We seek the share of Nb replaced by Ta that brings the lattice parameter a of NbN (NiAs type) to 2.9350 Å, within 0.0005 Å, using HSE12s calculations in the unnamed code. Given: calculations can be carried out at 0, 12.5, 62.5, 87.5 and 100 % and at no intermediate or further setting.

First result, at 0 %, is 2.9440 Å. Since the first run already sat at an end of the range and came out too high, every remaining candidate lies on one side of it. Next: 62.5 %. Result: 2.9388 Å. Right direction, too short. Next run at 87.5 %: 2.9363 Å. Not yet at the target, though moving toward it. Run at 100 %: 2.9348 Å. The result lies within the tolerance around the target 2.9350 Å. The search stops after four runs. Exact value 2.9350 Å: at about 98.3 %, by interpolation between runs.

Each run described above appears below, listed in the order it was made.

| share replaced (%) | a (Å) |
|---|---|
| 0 | 2.9440 |
| 62.5 | 2.9388 |
| 87.5 | 2.9363 |
| 100 | 2.9348 |